The aim is to find the pressure that brings the volume per atom of SnS (rock salt) to 23.5 Å³, to within 0.1 Å³. Calculations use MACE-MPA-0 in MACE. Only the settings 0, 1.5, 3 and 4.5 GPa are available for runs.

The first run, at 0 GPa, gives 25.1 Å³. Next comes 1.5 GPa, chosen because pressure lowers the volume per atom and the value so far is too high. This run gives 24.5 Å³. A straight line through the last two runs reaches the target at about 4.0 GPa. The nearest available setting is 4.5 GPa, which gives 23.5 Å³. This lies within the tolerance of the target, so the search ends after three runs.